This search goes through 15 crystals that contain silicon, calculating the elastic constant C33 of each in turn with MACE-MPA-0 in MACE, until one reaches 134 GPa within 10 GPa. Earlier calculations give the mean nearest-neighbour distance of each candidate:

| candidate | structure | mean nearest-neighbour distance (Å) |
|---|---|---|
| SrTiRu2Si2 | P4mm | 2.58 |
| HfSiGeSnO8 | I-4m2 | 1.77 |
| Ta2NbSiC2 | I4mm | 2.26 |
| HfTa2SiC2 | P-3m1 | 2.30 |
| Sc10Si3Ge3 | P-62m | 2.76 |
| SrHfRu2Si2 | P4mm | 2.61 |
| ZrNbSi | P3m1 | 2.57 |
| SiGe | wurtzite | 2.42 |
| HfSi5N8 | I-4 | 1.76 |
| NiIr4Si10 | I4/m | 2.41 |
| Si5Sn3 | R3m | 2.46 |
| SiPb3 | R3m | 2.78 |
| Pt4SiGe | P-6m2 | 2.57 |
| ZrSiS | P4/nmm | 2.62 |
| Fe4Si3Ge | R3 | 2.29 |

The choice is guided by earlier results for crystals that contain silicon: where the mean nearest-neighbour distance is larger, the elastic constant C33 is mostly lower. Starting with Fe4Si3Ge gives 319 GPa. Since the result exceeds the target, SiPb3 follows, with a larger mean nearest-neighbour distance of 2.78 Å, and yields 45 GPa. From the last two results, a straight line points to a mean nearest-neighbour distance near 2.62 Å. Running ZrSiS, at 2.62 Å, gives 254 GPa. Drawing a straight line through the last two points suggests a mean nearest-neighbour distance of roughly 2.71 Å, so Sc10Si3Ge3 (2.76 Å) is next. It gives 132 GPa. This is the crystal that was looked for. It meets 134 GPa, and the search needed four runs.